The aim is to find the share of Mg replaced by Zn at which the density of MgF2 (rutile) reaches 4.9 g/cm³, within 0.1 g/cm³. This is determined by calculations with PBEsol in VASP 6.6.1. Results may be obtained at 0, 25, 50, 75 and 100 %, but not at intermediate or other settings.

The first run, at 75 %, gives 4.5 g/cm³. The value lies below the target. To establish the direction, a second run is made at 50 %, with the result 4.1 g/cm³.

The straight line through the two most recent points crosses the target at about 100 %. A run at 100 %, the nearest available setting, gives 4.9 g/cm³. This result lies within the tolerance, and the search ended.